**Tuning the volume per atom of Mg2SiSnN4 (I-4) by biaxial strain in the (001) plane**

This entry tracks a search for the biaxial strain in the (001) plane that brings the volume per atom of Mg2SiSnN4 (I-4) to 12.177 Å³, within 0.010 Å³, using PET-OMAD-S calculations in UPET. Bear in mind that we can only look at -2, -1, 0, +1 and +2 %, since those are the settings for which runs can be done here.

At 0 %, the starting point, the result is 12.249 Å³. The value so far is too high. Since stretching a crystal usually gives it more volume, the next setting to try is -2 %, which gives 12.076 Å³.

From the last two runs, a linear estimate places the target at about -0.8 %. At -1 %, the closest available setting, the result is 12.171 Å³. This is within the tolerance of the target, so the search stops here after three runs.

All runs mentioned so far are collected in the following table, in the order they were carried out.

```
strain (%)  volume per atom (Å³)
0                         12.249
-2                        12.076
-1                        12.171
```